We want the pressure at which K2CuAs (Cmcm) has a maximum zone-centre phonon frequency without LO shift of 265 cm⁻¹, to within 2 cm⁻¹, and we find it with PBE calculations in VASP. Only 0, 1.5, 3 and 4.5 GPa are available as settings for the runs.

At 1.5 GPa, the first calculation comes out at 277 cm⁻¹.
The value is above the target, and it is not yet clear which way the setting should change. At 3 GPa the result is 286 cm⁻¹.
On a straight line through the last two points, the target sits at about -0.5 GPa. The closest setting available is 0 GPa, with a result of 264 cm⁻¹.
That is close enough, and the search ends.

The table below lists every run described above, in the order in which they were made.

| pressure (GPa) | max. phonon at Γ, no LO shift (cm⁻¹) |
|---|---|
| 1.5 | 277 |
| 3 | 286 |
| 0 | 264 |